Al3InAs3N (Cm): the biaxial strain in the (001) plane required for a given density

The biaxial strain in the (001) plane at which the density of Al3InAs3N (Cm) reaches 4.46 g/cm³, within 0.01 g/cm³, was determined by calculations with PBEsol in VASP 6.6.1. No runs can be made at settings other than 0, +1, +2 and +3 %.

At 0 %, the first run gave 4.49 g/cm³.

So far the value is too high. The next setting, +1 %, was picked on the side indicated by the fact that stretching a crystal usually lowers its density, and it gave 4.45 g/cm³.

The target of 4.46 g/cm³ is met within the tolerance, so no further runs were needed.